The question is which of 14 crystals of two elements has a longitudinal speed of sound of 5.372 km/s, within 0.300 km/s. It is answered by calculating the longitudinal speed of sound of the candidates one by one, with LDA in CP2K. Before the search is started, the known values of mean nearest-neighbour distance for the candidates are listed, taken from earlier calculations.

```
candidate    structure  mean nearest-neighbour distance (Å)
Cr3Ge2           P-6m2                               2.2927
CuSe       zinc blende                               2.3297
La3Al       Cu3Au type                               3.4612
TiZn3       Cu3Au type                               2.6962
ZrSi              Pnma                               2.5701
InSb          wurtzite                               2.7959
BAs        zinc blende                               2.0484
SiC          rock salt                               1.9987
SiC7             P-43m                               1.6133
YSb          rock salt                               3.0279
CoBi         NiAs type                               2.6255
Si3C              P3m1                               2.0024
SnS2             Fd-3m                               2.5513
MgO          rock salt                               2.0973
```

From earlier results it is known that, for crystals of two elements, the longitudinal speed of sound is mostly lower when the mean nearest-neighbour distance is larger. This rule, which is limited to crystals of two elements, is followed here.

A value of 7.114 km/s is obtained for ZrSi, the first candidate. The value is too high. The next candidate is therefore InSb, whose mean nearest-neighbour distance of 2.7959 Å is larger, and 3.599 km/s is found for it. By a linear estimate through the last two points, a mean nearest-neighbour distance of about 2.6820 Å would be needed. Of the candidates not yet calculated, TiZn3 comes nearest, at 2.6962 Å, and its result is 5.230 km/s. This crystal is therefore the one that was looked for, and the search is complete.